### Biaxial strain in the (0001) plane needed for a given density in Ge (P6_3/mmc)

The density of Ge (P6_3/mmc) is to be brought to 4.906 g/cm³, within 0.008 g/cm³, by varying the biaxial strain in the (0001) plane. Each run is a GFN1-xTB calculation in tblite 0.8.0. Only the settings -0.75, 0, +0.75 and +1.5 % are available for runs.

First run: 0 %, giving 4.953 g/cm³.

So far the value is too high, and stretching a crystal usually lowers its density. Hence the next run uses +0.75 %. Result: 4.902 g/cm³.

That is within the tolerance. The search stops here, after two runs.

Interpolation between the runs puts exactly 4.906 g/cm³ at about +0.691 %.